The search ran over 9 crystals that contain gallium, looking for a minimum direct gap of 0.8 eV within 0.1 eV. Candidates were calculated one after another with r2SCAN+D3(BJ) in GPAW 26.7.0. The geometries came from an earlier relaxation with PBEsol. This was the mean atomic mass we already knew for each candidate:

| candidate | structure | mean atomic mass (u) |
|---|---|---|
| GaInP2 | P3m1 | 61.6 |
| Al2Ga2AsN3 | Fmm2 | 38.8 |
| AlGa2Sb3 | I-4m2 | 88.6 |
| AlGaInN3 | P2_1 | 42.3 |
| Ga3InP4 | P-4m2 | 56.0 |
| Al3GaAs2N2 | P-4m2 | 41.1 |
| Al2GaAs3 | I-4m2 | 58.1 |
| Ga2O3 | R-3c | 37.5 |
| Ga2AsP | R3m | 61.3 |

The choice was guided by earlier results for crystals that contain gallium, where those with a higher mean atomic mass mostly had a smaller minimum direct gap. The search began with Al2GaAs3, at 1.7 eV. That was too high, so the next crystal had a higher mean atomic mass. It was GaInP2, with 61.6 u, and it gave 1.1 eV. To bring the value down, the next pick had a higher mean atomic mass. It was AlGa2Sb3, whose mean atomic mass was 88.6 u, and the result was 0.8 eV. AlGa2Sb3 met the target with 0.8 eV, after three runs.